We search for the pressure that brings the density of Ti2ZnSn (Pmmm) to 6.82 g/cm³ ± 0.02 g/cm³. All runs use PET-OMat-S in UPET. Only the settings 0, 1.5, 3, 4.5 and 6 GPa can be used.

First run: 0 GPa, giving 6.65 g/cm³. The current result is too low. It is known that pressure raises the density. This points to 3 GPa, which gives 6.83 g/cm³. This lies within the tolerance. The search stops here, after two runs.